### The maximum zone-centre phonon frequency without LO shift of crystals that contain phosphorus: a screening study

The task is to find, among 14 crystals that contain phosphorus, one with a maximum zone-centre phonon frequency without LO shift of 1055.4 cm⁻¹, within 30.0 cm⁻¹. Candidates are calculated one after another with LDA in VASP 6.6.1.

From earlier calculations we already know the mean nearest-neighbour distance of every candidate, as the following table shows.

\begin{tabular}{lrr}
\hline
candidate & structure & mean nearest-neighbour distance (Å) \\
\hline
AlGa3SbP3 & Pmm2 & 2.39 \\
Al3Ga3As5P & P3m1 & 2.41 \\
Sr3P2O8 & R-3m & 1.75 \\
AgPN2 & I-42d & 1.81 \\
In2AsP & Pmn2\_1 & 2.55 \\
In2BAsP2 & Imm2 & 2.17 \\
YAlAsP & R3m & 2.50 \\
AlPS4 & P-42c & 2.09 \\
GaAlP2 & Pmc2\_1 & 2.34 \\
Al3As2P & P3m1 & 2.40 \\
Ba2PCl & R-3m & 3.16 \\
GaBP2 & R3m & 2.06 \\
GaInP2 & P3m1 & 2.40 \\
Al3As2P & I-4m2 & 2.41 \\
\hline
\end{tabular}

For crystals that contain phosphorus, earlier results suggest that the maximum zone-centre phonon frequency without LO shift is mostly lower where the mean nearest-neighbour distance is larger. We use this as a guide. Al3As2P (P3m1) is the first candidate. Its result is 451.2 cm⁻¹. This is too low, so we move to a crystal with a smaller mean nearest-neighbour distance: Sr3P2O8, with 1.75 Å. It gives 1055.7 cm⁻¹. This crystal meets the target within the tolerance, and no further candidates need to be checked.